Goal: an effective electron mass of 0.59 mₑ, within 0.02 mₑ. Candidates: 10 crystals that contain tin. Method: PBE in CP2K 2026.2, one candidate per run. All structures had been relaxed with r2SCAN first. That is a different method from the one used here. The minimum direct gap of every candidate is known from earlier calculations. Here they are.

| candidate | structure | minimum direct gap (eV) |
|---|---|---|
| Zn4SiSnO8 | I-4 | 1.94 |
| MgCdSn2O6 | R3 | 1.86 |
| BaHf2SnO6 | P4/mmm | 3.00 |
| Ba3SrSn2O8 | Amm2 | 2.72 |
| Ba4Sn5PbO15 | P4/mmm | 1.18 |
| HfSnPb2O6 | P4/mmm | 2.39 |
| HfTiSn2O6 | Fm-3m | 1.80 |
| Zn2GeSnO6 | C2/m | 1.57 |
| Sn3N4 | I-43d | 0.42 |
| Ge2SnTe2Se | P3m1 | 0.56 |

We choose by minimum direct gap. For crystals that contain tin, a larger minimum direct gap has mostly gone with a larger effective electron mass.

1. Start with Zn4SiSnO8. The result is 0.27 mₑ.
2. This is too low, so we need a larger minimum direct gap. BaHf2SnO6 has 3.00 eV. Its result is 0.62 mₑ.
3. Draw a straight line through the last two results. It meets the target at a minimum direct gap of about 2.91 eV. So we try Ba3SrSn2O8, whose minimum direct gap is 2.72 eV. It gives 0.37 mₑ.

Result: no crystal found. The runs so far and the search rule place the minimum direct gap between 2.72 eV and 3.00 eV. No untried candidate lies in that range. The closest value came from BaHf2SnO6, with 0.62 mₑ.